Using HSE06@PBE in GPAW, we search 8 crystals that contain lithium for one with a band gap of 1.44 eV, allowing a deviation of 0.20 eV. Candidates are calculated one at a time. The crystal structures were relaxed beforehand with PBE, a different method from the one used for these calculations. For every candidate, the mean atomic mass is already known. It is given in the following table.

\begin{tabular}{lrr}
\hline
candidate & structure & mean atomic mass (u) \\
\hline
LiSbSe2 & Cm & 71.7 \\
LiIO4 & I4\_1/a & 33.0 \\
NaLiNbSbS6 & R3 & 43.7 \\
Li2ZrF6 & P-31m & 24.3 \\
Li2BrCl & P4/mmm & 32.3 \\
LiAlO2 & P6\_3/mmc & 16.5 \\
LiBr & wurtzite & 43.4 \\
LiSbS3 & R3c & 45.0 \\
\hline
\end{tabular}

Earlier results for crystals that contain lithium show that those with a higher mean atomic mass mostly have a smaller band gap. We use this to guide the choice of the next candidate. We begin with LiSbS3. Its band gap comes out as 1.05 eV. The value falls short of the target, so we go to a lower mean atomic mass. For LiBr (mean atomic mass 43.4 u), the result is 5.97 eV. Since the result is above the target, we look for a higher mean atomic mass. NaLiNbSbS6, at 43.7 u, gives 1.38 eV. Since this is close enough to 1.44 eV, we have found the crystal and stop here after three runs.